Out of 15 crystals of space group P-6m2 that contain silver, I looked for one with a basal-plane product of resistivity and mean free path of 7.8 ×10⁻¹⁶ Ω m², within 0.2 ×10⁻¹⁶ Ω m². Each candidate was calculated in turn using PBEsol in VASP 6.6.1.

Earlier calculations give the volume per atom for every candidate, as shown in the following table.

| candidate | volume per atom (Å³) |
|---|---|
| In2CuAg | 18.65 |
| Co3Ag | 12.05 |
| GaAg2Au | 16.56 |
| Ag2AuPd | 16.16 |
| In2Ni3Ag | 16.32 |
| Ag2AuSb | 19.19 |
| Ag3Ir | 15.79 |
| AgAu2Sn | 21.13 |
| Co2CuAg | 12.38 |
| Al2CuAg | 14.76 |
| Cu2AgSb | 17.37 |
| Ag2AuSn | 18.78 |
| InAg2Sb | 22.36 |
| InAg2Au | 18.12 |
| Ag2AuBi | 20.43 |

For crystals of space group P-6m2 that contain silver, earlier results suggest that a larger volume per atom usually goes with a larger basal-plane product of resistivity and mean free path. This trend helped to decide which candidate to try next.

The first candidate is Ag2AuBi, and its basal-plane product of resistivity and mean free path comes out as 10.5 ×10⁻¹⁶ Ω m². Since the result is too high, I moved to GaAg2Au, whose volume per atom is smaller at 16.56 Å³, and this gives 10.2 ×10⁻¹⁶ Ω m². As this is too high, a crystal with a smaller volume per atom was needed, and Co2CuAg, at 12.38 Å³, gives 6.0 ×10⁻¹⁶ Ω m². Based on a straight line through the last two results, the volume per atom needed is about 14.17 Å³. The closest remaining candidate is Al2CuAg (14.76 Å³), giving 9.5 ×10⁻¹⁶ Ω m². The closest result obtained was 9.5 ×10⁻¹⁶ Ω m², for Al2CuAg. According to the trend in the results and the guiding rule, a volume per atom between 12.38 Å³ and 14.76 Å³ would be needed, but no candidate left to try had a value in that range, and so the search was brought to an end at this point.